At what biaxial strain in the (001) plane is the volume per atom of Y2Sc3N5 (C2/m) 12.998 Å³, to within 0.030 Å³? We find out with PET-MAD-S 1.6 calculations in UPET. Runs are possible only at -1.5, -0.75, 0, +0.75 and +1.5 %.

Starting at 0 %, the calculation returns 12.686 Å³.

The current result is too low. It is known that stretching a crystal usually gives it more volume. This points to +1.5 %, which gives 12.988 Å³. That is within the tolerance. The search ends after two runs.